The task is set for Ga4As3P (P3m1). At which pressure does its volume per atom come to 22.072 Å³, within 0.090 Å³? Calculations with PET-OMat-S in UPET are used to answer this. Available settings: 0, 1.5, 3, 4.5 and 6 GPa. No other settings can be run.

At 1.5 GPa, a first value of 22.542 Å³ is obtained. 4.5 GPa is chosen next. The reason is that the current value is too high and pressure lowers the volume per atom. The run at 4.5 GPa gives 21.655 Å³. By a linear estimate, about 3.1 GPa is needed. This is rounded to 3 GPa. There, 22.078 Å³ is obtained. The tolerance is met, so no further runs are needed.